The question was which of 10 crystals of space group Pmmn had a volume per atom of 9.56 Å³, within 0.50 Å³. We calculated the volume per atom one candidate at a time, with MACE-MPA-0+D3(BJ) in MACE.

The mean atomic mass of every candidate was already known and was listed as follows.

| candidate | mean atomic mass (u) |
|---|---|
| NaCoO2 | 28.5 |
| CsRbO2 | 62.6 |
| ZrHfO4 | 55.6 |
| ZrIN | 77.4 |
| ScAlN2 | 25.0 |
| V2O5 | 26.0 |
| TiBrN | 47.3 |
| Nb2O5 | 38.0 |
| Ta2O5 | 63.1 |
| ZrNCl | 46.9 |

Among crystals of space group Pmmn, earlier results showed a higher mean atomic mass mostly going with a larger volume per atom, and that guided which candidate we picked.

1. The first candidate was TiBrN, and its volume per atom came out as 18.03 Å³.
2. It was too high, so we went for a crystal with a lower mean atomic mass. That was ScAlN2, at 25.0 u, and it came out at 9.80 Å³.

That result met the target, and we were done after two runs.